This search looks for an electron affinity of 2.116 eV, within 0.080 eV, among 10 films with (110) faces. Each candidate is calculated in turn with PBE+D3 in SIESTA. We used structures relaxed previously with PBEsol.

The following table lists the band gap of every candidate from earlier calculations.

| candidate | crystal structure | film | band gap (eV) |
|---|---|---|---|
| Cs2InAgF6(110) | Fm-3m | 12.7 Å | 2.3 |
| ZnSnSb2(110) | I-42d | 4.4 Å | 0.6 |
| AlAs(110) | zinc blende | 14.1 Å | 0.8 |
| SiO2(110) | rutile | 11.9 Å | 3.8 |
| LuPO4(110) | I4_1/amd | 9.6 Å | 4.7 |
| Rb2Se3(110) | Cmc2_1 | 12.5 Å | 1.0 |
| AlSb(110) | zinc blende | 10.9 Å | 0.5 |
| MgZnO2(110) | P4/mmm | 6.4 Å | 1.5 |
| CsSrCl3(110) | Cmcm | 16.5 Å | 5.0 |
| Ag3IBr2(110) | I4/mmm | 5.8 Å | 1.7 |

The choice of candidates follows a trend in earlier results for films with (110) faces. There, a larger band gap mostly comes with a smaller electron affinity.

The search begins with Ag3IBr2(110). Its electron affinity is 3.767 eV. The result is too high. We therefore pick a crystal with a larger band gap: LuPO4(110), at 4.7 eV. It gives 2.607 eV. This exceeds the target. The next candidate has a larger band gap. We choose CsSrCl3(110), with 5.0 eV, which yields 1.415 eV. A total of three runs did not yield the wanted crystal. The search rule, together with these results, points to a band gap between 4.7 eV and 5.0 eV. None of the untried candidates has a band gap within these bounds. The result closest to the target was that of LuPO4(110), at 2.607 eV.